**Finding the strain along [0001] under uniaxial stress that gives AlN (wurtzite) a target minimum optical phonon frequency**

The aim is to find the strain along [0001] under uniaxial stress at which AlN (wurtzite) has a minimum optical phonon frequency of 239.46 cm⁻¹ to within 0.50 cm⁻¹, using PBEsol+D3 in SIESTA 5.4.2. The settings open to us are limited to -1.6, -0.8, 0, +0.8 and +1.6 %.

The first run, at 0 %, gives 236.37 cm⁻¹. The value lies below the target, so a second point at +1.6 % was calculated to fix the direction. It gives 232.75 cm⁻¹.

The last two points, joined by a straight line, meet the target at about −1.37 %. We used −1.6 %, the nearest setting, which gives 241.87 cm⁻¹. Linearly, the target should lie near −0.75 %. The closest setting available is −0.8 %, and it gives 239.13 cm⁻¹. This is close enough to 239.46 cm⁻¹, and the search ends after four runs.